Matching a required minimum direct gap within crystals that contain zinc

Among 12 crystals that contain zinc, which one has a minimum direct gap of 3.191 eV to within 0.200 eV? I find out by calculating candidates one by one with GLLB-SC, in GPAW. Before these calculations I relaxed the crystal structures with a different method, PBE. Each candidate's mean atomic mass is given below. These values are known before the search starts.

```
candidate             mean atomic mass (u)
ZnCdTe2 (R3m)                        108.2
Mg2ZnO3 (Immm)                        27.0
MgZn7O8 (Pm)                          38.1
ZnSe (P6_3mc)                         72.2
ZnHg2Te3 (C2)                        141.6
MgZn3O4 (P-43m)                       35.6
Zn3Pb3TeSe3S2 (P31m)                 103.9
Zn2CdSeS2 (Imm2)                      64.4
ZnBeCdTe3 (P3m1)                      94.9
TiZnO3 (R-3)                          32.2
MgZnCd2S4 (I-4)                       55.3
Zn2Hg2SeS3 (P3m1)                     88.4
```

In earlier results for crystals that contain zinc, crystals with a higher mean atomic mass mostly had a smaller minimum direct gap. I rely on this when picking the next candidate.

Beginning with ZnCdTe2, I get 1.194 eV. The result stays under the target, so the next candidate should have a lower mean atomic mass. For MgZnCd2S4, with 55.3 u, I get 3.320 eV. So this is the crystal the search was meant to find.